The target was a mean nearest-neighbour distance of 1.7444 Å, within 0.0500 Å. The candidates were 10 crystals of space group C2/c. I calculated one at a time, with PET-OMat-S in UPET.

These are the known mean atomic masses of the candidates:

```
candidate  mean atomic mass (u)
CsFeTe2                   111.0
IrRu2                     131.5
AgAuPt                    166.6
KFeTe2                     87.5
RbFeTe2                    99.1
Ag2Au                     137.6
Ag3PO4                     52.3
Ag2PdP2O7                  41.3
GdB3O6                     28.6
BaN2                       55.1
```

I chose by mean atomic mass. In earlier results for crystals of space group C2/c, crystals with a higher mean atomic mass mostly have a larger mean nearest-neighbour distance.

1. The first candidate was CsFeTe2. Its mean nearest-neighbour distance came out at 2.8813 Å.
2. The result was above the target. So I went to a lower mean atomic mass and chose Ag2PdP2O7 (41.3 u). That gave 1.7157 Å.

That matches 1.7444 Å within the tolerance. This is the one. It took two runs.